Adjusting share of Te replaced by S to reach a set lattice parameter a for WTe2 (single layer)

Aim: find the share of Te replaced by S at which WTe2 (single layer) has a lattice parameter a of 3.116 Å, within 0.020 Å. Calculations with Stillinger-Weber in LAMMPS. Only the following settings are open for runs: 0, 33.3, 66.7, 83.3 and 100 %.

First run at 66.7 %: 3.268 Å. Above target. To find the direction, a second run at 83.3 %: 3.198 Å. Still short of the target. Next run further on, at 100 %: 3.128 Å. The run at 100 % gives 3.128 Å, which meets the target. Runs made: three runs.